Task: find the biaxial strain in the (001) plane at which the volume per atom of VWC2 (Pmm2) reaches 9.9 Å³, within 0.1 Å³. Calculations with r2SCAN in VASP answer this. The available settings are -4.5, -3, -1.5 and 0 %, and nothing in between can be run.

At −3 %, the first result is 9.5 Å³.

Current value: too low. It is known that stretching a crystal usually gives it more volume. Accordingly, −1.5 % comes next and gives 9.7 Å³.

A straight line through the last two runs reaches the target near 0.0 %. The nearest available setting is 0 %, which gives 9.9 Å³.

Close enough to 9.9 Å³. The search stops after three runs.